# Strain along [0001] under uniaxial stress and the mean nearest-neighbour distance of HfTaNbC3 (P3m1)

The task is to locate the strain along [0001] under uniaxial stress for which the mean nearest-neighbour distance of HfTaNbC3 (P3m1) equals 2.244 Å, with a tolerance of 0.001 Å. All runs use PBE in VASP 6.6.1. Runs can be carried out at -3, -2, -1 and 0 %, and at no other settings.

A first calculation is made at 0 % and gives 2.254 Å. As the result is too high and stretching a crystal usually moves its atoms apart, the search moves to -2 %. That run gives 2.247 Å. According to a linear estimate from the last two runs, the target lies at about -2.9 %. A run at the nearest available setting, -3 %, gives 2.244 Å. This lies within the tolerance, and the search ends.